The biaxial strain in the (0001) plane at which W4Se5S3 (P3m1) attains a mean nearest-neighbour distance of 2.4772 Å, within 0.0010 Å, is sought through calculations with PBE+D3(BJ) in VASP 6.6.1. The computed data cover only the settings -2, -1, 0, +1 and +2 %.

Initially, at 0 %, the value is 2.4734 Å. With the current value too low, the search moves to +1 %, because stretching a crystal usually moves its atoms apart. This setting gives 2.4797 Å. The target of 2.4772 Å lies between the results for the adjacent settings 0 % and +1 %, neither of which is within the tolerance. The search therefore ends without a match. The nearest result, 2.4797 Å, belongs to +1 %, and linear interpolation places the target at about +0.6 %.